## Finding the strain along [100] under uniaxial stress that gives RbCdGeAs2 (P-1) a chosen mean nearest-neighbour distance

We searched for the strain along [100] under uniaxial stress that gave RbCdGeAs2 (P-1) a mean nearest-neighbour distance of 2.6886 Å, within 0.0004 Å. The calculations used PET-MAD-S 1.6 in UPET 0.3.1. We could run the calculations at -3.6, -2.4, -1.2 and 0 % and at no other settings.

We started at 0 %. The result was 2.6938 Å.

The current value was too high. The next step followed from the fact that stretching a crystal usually moves its atoms apart. We chose -2.4 %. It gave 2.6888 Å. This was within the tolerance. The search stopped.